The aim is to identify, among 10 crystals of space group Amm2, one with a formation energy of -3.44 eV/atom (within 0.10 eV/atom), calculating candidates one after another with MACE-MPA-0 in MACE.

For reference, the table below lists the mean nearest-neighbour distance of all candidates, taken from earlier calculations.

```
candidate,mean nearest-neighbour distance (Å)
Ba2Zr4SnPbO12,2.1928
Zr3Ta3Mo2Si4,2.6332
MgCd3O4,2.1034
Zr2VRu3Si3,2.5301
Al2In2Sb3As,2.6508
Li6SbAs,2.6009
Ca5ZnO6,2.2242
Cu8SbAs3,2.5436
ZrHf6SnO16,2.0554
ScHf5FeSb2,2.7870
```

The choice of candidates was guided by earlier results for crystals of space group Amm2, in which those with a larger mean nearest-neighbour distance mostly show a higher formation energy.

To begin, Zr3Ta3Mo2Si4 is taken, giving a formation energy of -0.57 eV/atom. Too high. A crystal with a smaller mean nearest-neighbour distance is chosen, ZrHf6SnO16 (2.0554 Å), and gives -3.40 eV/atom. Because this result lies within the tolerance, this crystal is the one sought, identified after two runs.